The target was a Young's modulus of 56.28 GPa, with a tolerance of 10.00 GPa, and the candidates were 12 crystals of space group Pm. Each run used PET-MAD-S 1.6 in UPET and covered a single candidate.

Earlier calculations had given the volume per atom for every candidate. These values are collected in the following table.

| candidate | volume per atom (Å³) |
|---|---|
| SiGe4Sn2Pb | 27.80 |
| ZnCd3TeSeS2 | 26.90 |
| Ga6Sb3AsP2 | 24.83 |
| Zr2Ta3NbSn2 | 19.71 |
| AlIn5As4P2 | 26.50 |
| Pt2Te2SeS | 23.47 |
| Cd4TeSe2S | 29.42 |
| Li2SeC2SN2 | 21.89 |
| GaIn3P4 | 24.28 |
| Cd4Te2SeS | 31.02 |
| Hf2TaCN2 | 11.55 |
| Al4GaInN6 | 11.38 |

For crystals of space group Pm, earlier results indicated that a larger volume per atom mostly went with a lower Young's modulus. We used this to choose among the candidates.

Starting with Al4GaInN6, we found a Young's modulus of 278.77 GPa. The last value exceeded the target, so Ga6Sb3AsP2, with its larger volume per atom of 24.83 Å³, was calculated next, giving 90.70 GPa. A straight line through the last two results put the target at a volume per atom of about 27.29 Å³. Of the remaining candidates, ZnCd3TeSeS2 came nearest, at 26.90 Å³, and gave 46.56 GPa. This crystal fell within the tolerance, so the search was complete after three runs.